The question is which of 12 germanium-doped crystals has a maximum gap near the Fermi level of 0.41 eV, within 0.10 eV. We calculate the maximum gap near the Fermi level with PBEsol in the unnamed plane-wave code, one candidate at a time.

For each candidate, the change in volume per atom is known from previous calculations, as listed below.

| candidate | crystal structure | defect | change in volume (%) |
|---|---|---|---|
| AlSb | zinc blende | Ge-doped, cell of 54 atoms | 0.291 |
| AlN | wurtzite | Ge-doped, cell of 48 atoms | 3.714 |
| AlCuS2 | I-42d | Ge-doped, cell of 32 atoms | 1.209 |
| KInP2S7 | C2 | Ge-doped, cell of 33 atoms | 0.791 |
| Sc2AlGaN4 | I-4 | Ge-doped, cell of 32 atoms | 0.313 |
| Al2O3 | C2/m | Ge-doped, cell of 60 atoms | 1.057 |
| SiO2 | C2/c | Ge-doped, cell of 24 atoms | 2.026 |
| B | R-3m | Ge-doped, cell of 48 atoms | 3.086 |
| AlGaInSb3 | Cm | Ge-doped, cell of 36 atoms | -1.208 |
| Ga7InP8 | I-4m2 | Ge-doped, cell of 32 atoms | 0.770 |
| Ga2AsP | Cm | Ge-doped, +2% biaxial strain in the (010) plane, cell of 32 atoms | 0.411 |
| ZnSiP2 | I-42d | Ge-doped, cell of 32 atoms | 0.642 |

Among germanium-doped crystals, a larger change in volume per atom has mostly gone together with a larger maximum gap near the Fermi level in earlier results. That trend helps decide which candidate to try next.

The first candidate is Ge-doped Ga7InP8, and its maximum gap near the Fermi level comes out as 1.00 eV. The result is above the target, which points to a crystal with a smaller change in volume per atom. Next is Ge-doped AlSb (0.291 %), giving 0.28 eV. Drawing a straight line through the last two results, we expect the target at a change in volume per atom of roughly 0.377 %. Ge-doped Ga2AsP, with 0.411 %, is the nearest remaining candidate and gives 0.47 eV. This crystal meets the target within the tolerance, so no further candidates were needed after three runs.